The aim is to locate the volume per atom for which GeSe (rock salt) has a pressure of 0.4 GPa, accurate to 0.3 GPa, and VASP calculations at the PBE level serve this purpose. It should be kept in mind that the available settings are limited to 22.151, 22.596, 23.037, 24.703 and 24.81 Å³.

The first run, at 23.037 Å³, gives −0.9 GPa. The result so far was too low, and since a smaller volume means a higher pressure, the next run used 22.596 Å³, which gave 0.2 GPa. This value is within the tolerance of the target, so no further runs were needed, and the search was complete after two runs.